Calculations with PBEsol in GPAW 26.7.0 are carried out on 11 crystals of space group P4/mmm that contain platinum, one at a time, to find one with a maximum atomic spin moment of 3.2 μB, within 0.1 μB.

Earlier calculations provide the mean nearest-neighbour distance for every candidate, as summarised in the following table.

```
candidate   mean nearest-neighbour distance (Å)
Fe6PtGe                                    2.51
MnFeNi5Pt                                  2.51
MnFe2NiPt2                                 2.58
FeNi6Pt                                    2.47
Fe9Ni2Pt                                   2.45
Fe5Ni2Pt3                                  2.55
FePdPt2                                    2.72
Co2PtSi3                                   2.44
Fe3Pt                                      2.49
Ni4Cu5Pt                                   2.44
Fe5Co3Pt2                                  2.49
```

For crystals of space group P4/mmm that contain platinum, previous results indicate that the maximum atomic spin moment is mostly larger where the mean nearest-neighbour distance is larger. The next candidate is chosen on this basis.

The search begins with Co2PtSi3. Its maximum atomic spin moment is calculated to be 0.4 μB. Being below the target, this result points to a crystal with a larger mean nearest-neighbour distance. FePdPt2, whose mean nearest-neighbour distance is 2.72 Å, gives 3.2 μB. The value agrees with the target of 3.2 μB within the tolerance, so this crystal is the one being looked for.